Adjustment of strain along [100] under uniaxial stress to obtain a given volume per atom in NaCuO (I4/mmm)

For NaCuO (I4/mmm), the strain along [100] under uniaxial stress is sought at which the volume per atom equals 15.768 Å³, with a tolerance of 0.020 Å³. The values are obtained from calculations with PBE in VASP 6.6.1. Calculations can be performed only at the following settings: -3, -1.5, 0, +1.5 and +3 %.

At 0 %, the first run produces a value of 15.674 Å³. It is known that stretching a crystal usually gives it more volume. As the value at this stage is too low, the search proceeds to +3 %, which gives 15.862 Å³. Drawing a straight line through the two most recent runs gives an estimate of about +1.5 %. Of the available settings, +1.5 % lies nearest, and the run there gives 15.767 Å³. At +1.5 %, the calculation gives 15.767 Å³, which meets the target. This completes the search after three runs.